This search finds the biaxial strain in the (001) plane that gives NbCo6W (P4/mmm) a density of states near the Fermi level of 1.089 states/eV per atom, within 0.006 states/eV per atom. Each run is a PBEsol calculation in FLEUR. Before these calculations, all structures had been relaxed with r2SCAN. Only the settings 0, +1.2, +2.4 and +3.6 % can be computed.

Starting at 0 %, the value is 0.961 states/eV per atom. Starting from an end of the range gave a value that was too low. All remaining settings lie on one side, and +2.4 % is next. The result is 1.033 states/eV per atom. Drawing a straight line through the last two points puts the target near +4.3 %. At +3.6 %, the nearest available setting, the value is 1.089 states/eV per atom. This matches the target within the tolerance. The search ends here, after three runs.